We want the share of Zr replaced by Hf that brings the electronic permittivity of ZrO2 (P4_2/nmc) to 5.019. A deviation of up to 0.020 is accepted. The runs use PBE, in VASP. Bear in mind that the runs are limited to 0, 25, 50, 75 and 100 %.

At 25 %, the starting point, the value is 5.371. The result lies above the target, and one run gives no direction. So we also run at 75 %, which gives 5.140. That step went the right way but not far enough. We go further, to 100 %. This gives 5.024. This meets the target of 5.019. We stop here.